The question is which of 9 films with (10-10) faces that contain bismuth has a work function of 3.113 eV, within 0.050 eV. The work function is calculated with PBEsol in GPAW, one candidate at a time.

The mean nearest-neighbour distance of every candidate is available from previous calculations, listed below.

```
candidate        crystal structure                     film  mean nearest-neighbour distance (Å)
CuAuSnBi(10-10)                  –   7 Å, Bi at the surface                                2.638
MnBi(10-10)              NiAs type                   14.6 Å                                2.776
Na3Bi(10-10)                     –   9 Å, Na at the surface                                3.018
KNa2Bi(10-10)                    –    9 Å, K at the surface                                3.067
CrPtBiSb(10-10)                  –   7 Å, Bi at the surface                                2.699
Mn3BiSb2(10-10)                  –  10 Å, Bi at the surface                                2.687
Cu2SnBi(10-10)                   –   7 Å, Bi at the surface                                2.547
NiBi(10-10)              NiAs type                    7.1 Å                                2.572
PdBi(10-10)              NiAs type                   14.7 Å                                2.795
```

Earlier results for films with (10-10) faces that contain bismuth show that those with a larger mean nearest-neighbour distance mostly have a smaller work function. That is a useful guide when choosing the next candidate.

I started with Mn3BiSb2(10-10), which gives 4.331 eV.

The result is above the target, so I moved to a crystal with a larger mean nearest-neighbour distance, namely Na3Bi(10-10) (3.018 Å). That gives 3.107 eV.

So this crystal is the one, found after two runs.